For ZrHfCo4Si4 (Cmmm), the share of Si replaced by Ge is sought at which the lattice parameter b equals 9.86 Å within a tolerance of 0.02 Å. The calculations are done with PBE in SIESTA. Runs are possible at 0, 25, 50, 75 and 100 %, and at no intermediate or other setting.

At 100 %, the first calculation yields 10.08 Å. The first run, at the extreme setting, gave a value that was too high, which leaves only one direction open. The run at 75 % comes next and yields 9.97 Å. Drawing a straight line through the last two points puts the target near 50 %. The next run is therefore made at 50 %, the nearest available setting, and gives 9.85 Å. The target is thus met within the tolerance, and the search concludes after three runs.